Tuning the volume per atom of GaSb (zinc blende) by share of Sb replaced by As

At which share of Sb replaced by As does the volume per atom of GaSb (zinc blende) reach 26.9 Å³, within 0.3 Å³? PET-OMAD-S calculations in UPET answer this. The entries for this crystal cover 0, 25, 50, 75 and 100 % and no other settings.

The search begins at 100 % with a result of 22.7 Å³. A value below the target at the end of the range leaves only one direction open. The run with 75 % comes next and gives 24.1 Å³.

By linear estimate from the last two runs, the target lies near 25 %. The run at 25 %, the closest setting available, gives 27.0 Å³. This value is close enough to 26.9 Å³, so no further runs are needed. Total: three runs.